The target is a lattice parameter c of 4.309 Å for CeIr5 (P6/mmm), with a tolerance of 0.004 Å. The setting to be varied is the pressure. All runs use r2SCAN in VASP. Runs are possible at 0, 5, 10, 15 and 20 GPa, and at no other setting.

The search starts at 0 GPa, which gives 4.346 Å. So far the result is too high. It is known that pressure usually shortens the lattice parameters. The search therefore moves to 10 GPa. The value there is 4.307 Å.

This lies within the tolerance of the target, so the search ends. If we interpolate between the runs, exactly 4.309 Å corresponds to about 9.49 GPa.